**Crystals of space group P3_121 that contain oxygen: selecting by band gap**

Target: a band gap of 3.6 eV, within 0.2 eV. Candidates: 10 crystals of space group P3_121 that contain oxygen. Method: PBEsol in VASP, one calculation at a time.

The table lists the mean nearest-neighbour distance of each candidate. The values come from earlier calculations.

```
candidate  mean nearest-neighbour distance (Å)
Al2O3                                    1.736
Ga2O3                                    1.811
B2O3                                     1.372
AlBiO4                                   1.808
In2O3                                    2.138
InAsO4                                   1.768
SiO2                                     1.621
InSbO4                                   1.923
GaPO4                                    1.588
AlPO4                                    1.570
```

Earlier data on crystals of space group P3_121 that contain oxygen help here. Those with a larger mean nearest-neighbour distance tend to have a smaller band gap. So the mean nearest-neighbour distance points to the next candidate.

Start with Ga2O3. Result: 1.7 eV.

The result is below the target. So the next pick is GaPO4, with a smaller mean nearest-neighbour distance of 1.588 Å. It gives 4.6 eV.

A straight line through the last two results puts the target at a mean nearest-neighbour distance of about 1.665 Å. Of the candidates left, SiO2 comes nearest, at 1.621 Å. It gives 5.7 eV.

SiO2 breaks the rule of thumb. Its result lies further from the target. Other factors besides the mean nearest-neighbour distance matter. The search continues. Since the result is too high, the next candidate has a larger mean nearest-neighbour distance. This is AlBiO4, with 1.808 Å. Its result: 1.2 eV.

By a linear estimate the target lies at a mean nearest-neighbour distance near 1.708 Å. Among those left, Al2O3 is closest (1.736 Å). Its result: 3.6 eV.

The result is within the tolerance. The search ends with this crystal.